**Searching among films that contain tungsten for a given density of states near the Fermi level**

Among 11 films that contain tungsten, the aim is to find one whose density of states near the Fermi level is 0.309 states/eV per atom, within 0.030 states/eV per atom. Each candidate is calculated in turn with PBEsol using the unnamed code.

The following values of mean nearest-neighbour distance come from earlier calculations on the candidates.

\begin{tabular}{lrrr}
\hline
candidate & crystal structure & film & mean nearest-neighbour distance (Å) \\
\hline
WP2(010) & Cmc2\_1 & 16.7 Å & 2.2714 \\
TaW(100) & Cmmm & 11.2 Å & 2.6963 \\
AlW2Ge3(101) & – & 12 Å, Al at the surface & 2.6116 \\
CuWO4(010) & P2/c & 5.5 Å & 1.8581 \\
TaWMo3(010) & Cm & 6.7 Å & 2.6656 \\
VWMo3C5(010) & – & 14 Å, V at the surface & 2.1172 \\
TaWMo2(110) & Heusler & 6.7 Å & 2.6819 \\
WSiAs(001) & – & 8 Å, As at the surface & 2.6240 \\
WGe2(101) & – & 12 Å, Ge at the surface & 2.6399 \\
TaWN2(010) & Cm & 4.5 Å & 1.9647 \\
WMoN2(100) & Pmm2 & 12.8 Å & 2.1295 \\
\hline
\end{tabular}

The choice is guided by a trend seen in earlier results for films that contain tungsten: those with a larger mean nearest-neighbour distance mostly show a higher density of states near the Fermi level.

The search starts with AlW2Ge3(101), whose density of states near the Fermi level comes out as 0.565 states/eV per atom. To bring the value down, a crystal with a smaller mean nearest-neighbour distance is chosen: WP2(010), at 2.2714 Å. It gives 0.323 states/eV per atom. This is the crystal the search was looking for, found after two runs.